The goal is a minimum direct gap of 1.59 eV for SnS2 (CdI2 type), with a tolerance of 0.01 eV. We vary the strain along [1-100] under uniaxial stress and calculate each case with LDA in Elk. Before these calculations, each structure had been relaxed with PBE+D3(BJ). Runs can only be made at -2.25, -1.5, -0.75 and 0 %.

The first run, at 0 %, gives 1.44 eV. The opening run, at one extreme of the settings, fell short of the target. Because of this, only settings on one side are left. We try -1.5 % next and obtain 1.59 eV. That value is near enough to the target, so we stop after two runs.